We seek the biaxial strain in the (110) plane at which K2Si2O5 (I4_1/a) has a band gap of 4.635 eV. A deviation of 0.002 eV is accepted. The band gap is calculated with PBE+D3, using SIESTA 5.4.2. The crystal structures had been relaxed beforehand with PBEsol. Runs are possible at -2, -1, 0, +1 and +2 %, and at no other setting.

The first setting is 0 %. It gives 4.630 eV. The value is too low, but one run gives no direction. A further run at +1 % is needed. It yields 4.590 eV. The value moved away from the target. We therefore turn to -2 %, on the opposite side. The result is 4.642 eV. The target lies between the results at -2 % and 0 %. The next run is therefore at -1 %, between the two. It gives 4.641 eV. The target of 4.635 eV falls between the results of -1 % and 0 %, which are adjacent settings. Both miss the tolerance. We therefore report 0 % as the closest, with 4.630 eV. A linear estimate gives about -0.5 % for the target.